Here is our question. At which strain along [100] under uniaxial stress does the density of LiGaO2 (P4/mmm) reach 5.22 g/cm³, within 0.01 g/cm³? We answer it with PBE calculations in GPAW. Only the following settings can be chosen for a run: -3.6, -2.4, -1.2 and 0 %.

We begin at -1.2 %. The first run gives 5.17 g/cm³. The current value is too low. Here the physics helps, since stretching a crystal usually lowers its density. The next setting is therefore -3.6 %. It gives 5.25 g/cm³. A straight line through the two latest points crosses the target at roughly -2.7 %. So we go to -2.4 %, the nearest setting. This gives 5.21 g/cm³. We have hit the target within the tolerance. The search is over.